The volume per atom of LuF3 (ReO3 type) should come to 19.6 Å³, within 0.1 Å³. Runs with MACE-MPA-0 in MACE search for the strain along [001] under uniaxial stress that gives it. Calculations can be done at -1.2, 0, +1.2 and +2.4 % and at no other settings.

A first run at 0 % yields 19.2 Å³.

Stretching a crystal usually gives it more volume. With the current value too low, the next setting is +2.4 %, which yields 19.6 Å³. This meets the target of 19.6 Å³ within tolerance, and no further runs are needed.